The biaxial strain in the (110) plane at which the minimum optical phonon frequency of Li2S (antifluorite) reaches 336.4 cm⁻¹, within 2.0 cm⁻¹, is sought by calculations with PBEsol in SIESTA. Calculations are available for -1.5, 0, +1.5 and +3 % only.

The search is started at +1.5 %, which gives 319.7 cm⁻¹. As the result is too low and its dependence on the setting is not yet known, +3 % is tried as a second point. It yields 287.1 cm⁻¹.

A step in the wrong direction was made, and the search therefore continues at 0 %, on the other side, giving 336.4 cm⁻¹. This is within the tolerance, and the search is ended.